Tuning the volume per atom of GaN (zinc blende) through the pressure

We want the pressure at which GaN (zinc blende) has a volume per atom of 10.95 Å³, give or take 0.02 Å³. To find it we run PBEsol calculations with Quantum ESPRESSO 7.5. Now, runs can be done at 0, 2, 4, 6 and 8 GPa, but not at any other setting.

Beginning at 0 GPa, the result is 11.38 Å³. What we have so far is too high. Physics helps here: pressure lowers the volume per atom. Following that, the next setting is 4 GPa, and it gives 11.15 Å³. A straight line through the last two runs reaches the target at about 7.5 GPa. The nearest setting we can use is 8 GPa, and it gives 10.95 Å³. That is close enough, and with three runs made the search is finished.